Search among crystals that contain cobalt for a target net spin moment per atom

Which of 10 crystals that contain cobalt has a net spin moment per atom of 0.75 μB, within 0.06 μB? To answer this, we calculated the net spin moment per atom of the candidates one at a time, with LDA in SIESTA. Structural relaxation had already been carried out with PBE before these values were calculated. The table below lists the density of states near the Fermi level of the candidates, taken from calculations carried out earlier.

```
candidate	structure	DOS within 0.2 eV of the Fermi level (states/eV per atom)
Fe2CoPt	Immm	1.05
Al2CoPt	P4/mmm	0.49
Fe2Co2Pt3	I4mm	0.92
CoCu2Ag	Cmmm	0.85
Ba2CoMoO6	Fm-3m	0.45
Mn3Co3Pt2	P4mm	1.18
CoCu	P-3m1	0.64
Fe3Co2Pd5	C2/m	1.00
MnCo2Ni	Pmm2	1.63
CoNiPdPt	Pmmm	1.55
```

For crystals that contain cobalt, previous results indicate that the net spin moment per atom tends to be larger where the density of states near the Fermi level is higher, and the choice of the next candidate followed this trend.

We began with Fe2Co2Pt3 and obtained a net spin moment per atom of 1.44 μB.

The result was too high. We therefore chose a candidate with a lower density of states near the Fermi level, Al2CoPt with 0.49 states/eV per atom, and obtained 0.16 μB.

A linear estimate from the latest two points places the target at a density of states near the Fermi level of about 0.69 states/eV per atom, and CoCu, whose density of states near the Fermi level of 0.64 states/eV per atom is closest among those left, gave 0.77 μB.

That matches the target of 0.75 μB, and the search was complete.